Which of the 12 films that contain zirconium reaches an ionisation energy of 7.973 eV, within 0.100 eV? We answer this by calculating candidates one at a time with HSE06@PBE in GPAW. We did not relax the structures with the same method. They had been relaxed with PBE before these calculations. For each candidate, the band gap is known from previous calculations, as listed below.

| candidate | crystal structure | film | band gap (eV) |
|---|---|---|---|
| Zr5Se2O8(001) | – | 14 Å, Se at the surface | 3.01 |
| Na4ZrCO6(100) | C2 | 4.7 Å | 3.93 |
| Zr2Rh2BiSb(11-20) | R3m | 9.0 Å | 0.50 |
| Zr2SiSnO8(100) | I-4m2 | 6.8 Å | 4.06 |
| Zr2HfO6(010) | – | 8 Å, Hf at the surface | 3.49 |
| Sr2ZrSnO6(100) | I4/m | 5.8 Å | 4.53 |
| ZrO2(100) | I4_1/amd | 8.1 Å | 5.74 |
| ZrHfO4(110) | I4_1/a | 3.6 Å | 5.57 |
| Li2ZrO3(010) | C2/c | 13.6 Å | 4.84 |
| MgZrO3(11-20) | R3c | 8.0 Å | 5.27 |
| ZrGeSeO3(001) | – | 11 Å, Se at the surface | 1.19 |
| ZrHfSeO3(010) | – | 10 Å, Se at the surface | 3.10 |

Within films that contain zirconium, earlier results link a larger band gap to a higher ionisation energy in most cases. This relation shapes the choice of candidates. The search begins with Sr2ZrSnO6(100), with an ionisation energy of 6.615 eV. The result is below the target, which points to a crystal with a larger band gap. Next is ZrO2(100) (5.74 eV), giving 7.971 eV. This is within the tolerance, so this crystal is the one sought.